It was to be found at which biaxial strain in the (11-20) plane the minimum direct gap of Ba2TeO (R-3m) comes to 1.51 eV, within 0.01 eV. For this, calculations were run with PBE in VASP. No runs can be made at settings other than -0.75, 0, +0.75 and +1.5 %.

The search was started at 0 %, where 1.57 eV was obtained. Too high a value was obtained, and one run does not show which way to go. A second run at +1.5 % gave 1.45 eV. By a linear estimate through the last two runs, about +0.75 % would be needed. At +0.75 %, the nearest setting available, 1.51 eV was obtained. The tolerance is met by this value, so the search was concluded.